For Na3AsS4 (P-42_1c), the biaxial strain in the (100) plane giving a mean nearest-neighbour distance of 2.463 Å within 0.001 Å is located with MACE-MPA-0 calculations in MACE 0.3.16. Runs exist for -2.4, -1.2, 0, +1.2 and +2.4 % and for no other setting.

We start at +2.4 %, which gives 2.475 Å.
+1.2 % is chosen next because the value is too high and stretching a crystal usually moves its atoms apart. It gives 2.469 Å.
A straight line through the last two runs reaches the target at about 0.0 %. The nearest available setting, 0 %, gives 2.463 Å.
This meets the target within tolerance, which ends the search.